At which biaxial strain in the (001) plane does the band gap of HfSi2SnO8 (I-4m2) reach 2.89 eV, within 0.01 eV? Calculations with LDA in SIESTA answer this. The available runs use -1.5, -1, -0.5 and 0 %, and nothing lies in between.

At -1.5 %, the first calculation yields 2.96 eV. The search starts at the end of the available range, but the value there is too high. As a result, every remaining candidate lies on one side, and -0.5 % comes next. It yields 2.82 eV. From a straight line through the last two points, the target lies at about -1.00 %. The nearest setting, -1 %, gives 2.89 eV. The result falls within the tolerance, which completes the search.

All runs from the steps above appear in the table below, in the sequence in which they take place.

```
strain (%)  band gap (eV)
-1.5                 2.96
-0.5                 2.82
-1                   2.89
```